**Tuning the density of Sr4Fe4O11 (Cmmm) by strain along [001] under uniaxial stress**

For Sr4Fe4O11 (Cmmm), we seek the strain along [001] under uniaxial stress at which the density equals 5.452 g/cm³ within 0.006 g/cm³, using r2SCAN calculations in VASP 6.6.1. For reference, the available settings are -3, -2, -1 and 0 %, and no others.

Starting at -2 %, the calculation gives 5.470 g/cm³. A value that is too high calls for a change of setting, and stretching a crystal usually lowers its density. The next choice is 0 %, with a result of 5.414 g/cm³. A straight line through the last two runs reaches the target at about -1.4 %. The nearest available setting is -1 %, which gives 5.442 g/cm³. The search ends without a match. The target of 5.452 g/cm³ lies between the results for -2 % and -1 %, two neighbouring settings, but neither is within the tolerance. The closest is -1 %, with 5.442 g/cm³. A straight line between the two results reaches the target at about -1.4 %.